Using SevenNet 0.13.0 with SevenNet-l3i5, we calculate the maximum zone-centre phonon frequency without LO shift of 10 crystals of space group P4mm one at a time, until one reaches 313.33 cm⁻¹ within 20.00 cm⁻¹. The table below lists the mean atomic mass of each candidate, which is already known.

| candidate | mean atomic mass (u) |
|---|---|
| MnFeNi3Pt3 | 109.01 |
| IrRuSiGe | 98.50 |
| Ba2CoNiTe4 | 112.84 |
| Ni3Pt2MoSi6 | 69.22 |
| Sr2Li2SeSF2 | 42.27 |
| ReMoO6 | 47.27 |
| SrTaNO2 | 62.91 |
| Al3NiCuPt | 66.38 |
| RuWSi3Ge | 73.63 |
| HfTi2Pb3O9 | 69.32 |

To choose among the candidates, we use a trend seen in earlier results for crystals of space group P4mm: those with a higher mean atomic mass mostly show a lower maximum zone-centre phonon frequency without LO shift.

The first candidate is Al3NiCuPt, and its maximum zone-centre phonon frequency without LO shift comes out as 362.41 cm⁻¹. That lies above the target, so we look for a higher mean atomic mass. The choice is HfTi2Pb3O9, whose mean atomic mass is 69.32 u, and the result is 871.01 cm⁻¹. The calculation for HfTi2Pb3O9 moved away from the target. This shows that the mean atomic mass is not the only thing that counts, and we continue. We are above the target, and a crystal with a higher mean atomic mass comes next: Ba2CoNiTe4, at 112.84 u. Its result is 154.75 cm⁻¹. The last two results give a linear estimate. The target should lie at a mean atomic mass of about 103.20 u. Among those left, IrRuSiGe is closest at 98.50 u. It yields 330.09 cm⁻¹. That matches the target of 313.33 cm⁻¹, so this is the crystal we wanted, and the search is complete after four runs.